# Searching among crystals that contain magnesium for a crystal with a set minimum direct gap

The task is to find, among 9 crystals that contain magnesium, one with a minimum direct gap of 2.6 eV to within 0.1 eV. I run r2SCANh in the unnamed plane-wave code for one candidate after another. Before these calculations, I relaxed the crystal structures with PBE. I start from the known mean atomic mass of the candidates, listed here.

```
candidate   structure  mean atomic mass (u)
Mg2ZnCdTe4         Cm                 92.10
Mg2ZnCdO4          Cm                 36.30
Mg3ZnO4          R-3m                 25.29
Mg2ZnCdSe4         Cm                 67.79
MgSiO3            R-3                 20.08
MgTiO3            R-3                 24.03
MgGeO3            R-3                 28.99
MgSnO3            R-3                 38.20
Mg2ZnCdS4          Cm                 44.33
```

For crystals that contain magnesium, earlier results link a higher mean atomic mass to a lower value of minimum direct gap in most cases. I pick candidates with this in mind.

First I calculate MgSiO3 and get 7.7 eV. Too high, so I move to a higher mean atomic mass and pick Mg2ZnCdTe4 (92.10 u). The result is 2.4 eV. Below the target. A crystal with a lower mean atomic mass comes next, Mg2ZnCdS4 with 44.33 u, giving 3.4 eV. The result is above the target. Next is Mg2ZnCdSe4, with a higher mean atomic mass of 67.79 u, which gives 2.6 eV. This crystal meets the target, and I end the search.